Calculations with LDA in GPAW were used to find the strain along [010] under uniaxial stress that brings the band gap of GeSn3O8 (P2) to 1.20 eV within 0.01 eV. Prior to these calculations, the crystal structures were relaxed with PBEsol. Within this data set, the setting takes the values -1, 0, +1 and +2 % only.

Starting at +2 %, the calculation gives 1.14 eV. An end setting was used first and its value is too low. Only one side is left to search, and +1 % comes next, with 1.17 eV. From a straight line through the previous two runs, the target is expected at about 0.0 %. The next run was therefore made at 0 % and gives 1.20 eV. This value lies within the tolerance of the target, and the search stops here.